## Tuning the mean nearest-neighbour distance of Ba2Sr2Si5Sn3 (Cm) through the biaxial strain in the (001) plane

Which biaxial strain in the (001) plane brings the mean nearest-neighbour distance of Ba2Sr2Si5Sn3 (Cm) to 2.763 Å, within 0.001 Å? PBE calculations in VASP give the answer. Calculations can be done at -3, -2, -1 and 0 % and at no other settings.

The first run, at 0 %, gives 2.781 Å.

Stretching a crystal usually moves its atoms apart. With the current value too high, the next setting is -1 %, which yields 2.774 Å.

Drawing a straight line through the last two results puts the target near -2.6 %. The closest available setting is -3 %, which gives 2.756 Å.

A straight line through the last two runs reaches the target at about -2.2 %. The nearest available setting, -2 %, gives 2.763 Å.

The result is within tolerance, which ends the search after four runs.

All runs described above, in the order they were made:

| strain (%) | mean nearest-neighbour distance (Å) |
|---|---|
| 0 | 2.781 |
| -1 | 2.774 |
| -3 | 2.756 |
| -2 | 2.763 |